### Which of the crystals of space group P3m1 has the wanted density of states near the Fermi level?

Among 14 crystals of space group P3m1, we look for one with a density of states near the Fermi level of 0.37 states/eV per atom, within 0.02 states/eV per atom. We calculate candidates one by one with LDA in PySCF 2.15.1. The structures come from an earlier relaxation with rev-vdW-DF2. For each candidate, the table gives the known mean atomic mass.

```
candidate	mean atomic mass (u)
HfWTe4	145.46
TaMoTeSe3	106.90
Ge2SnC3	50.00
Sn2TeSe2S	92.50
NbMoSe3S	76.30
SiGe2C3	34.90
FeWSeS3	69.14
HfWSnSe6	106.10
ZrGe2PbTe5	120.19
GeSn4C3	72.94
AuGe2SbTe5	122.44
HfTaNbSe6	102.91
Re2Te3Se	139.03
PtWSnS6	76.67
```

For crystals of space group P3m1, earlier results link a higher mean atomic mass to a higher density of states near the Fermi level in most cases. We let this steer the search.

First we calculate TaMoTeSe3, which gives a density of states near the Fermi level of 0.57 states/eV per atom. We need a lower value, so we choose PtWSnS6, with a lower mean atomic mass of 76.67 u. Its result is 0.17 states/eV per atom. Joining the last two results with a straight line, we expect the target near a mean atomic mass of 91.79 u. The nearest candidate left is Sn2TeSe2S, with 92.50 u. It yields 0.47 states/eV per atom. After three runs, we stop the search. The rule and the results point to a mean atomic mass between 76.67 u and 92.50 u, and no candidate we have not yet tried lies in that window. Sn2TeSe2S comes closest, with 0.47 states/eV per atom.